We seek the biaxial strain in the (0001) plane at which Zn5Hg2TeS6 (R3m) has an in-plane stress of −1.3 GPa, to within 0.2 GPa. The in-plane stress is calculated with PBEsol using Quantum ESPRESSO 7.5. Consider only -2, -1, +1 and +2 %, since runs at any other setting are not possible here.

The first run, at +2 %, gives 2.1 GPa. The current result is too high. It is known that more stretching needs more tensile stress. The search therefore moves to −1 %, which gives −1.2 GPa. Since this agrees with the target −1.3 GPa within the tolerance, the search stops here.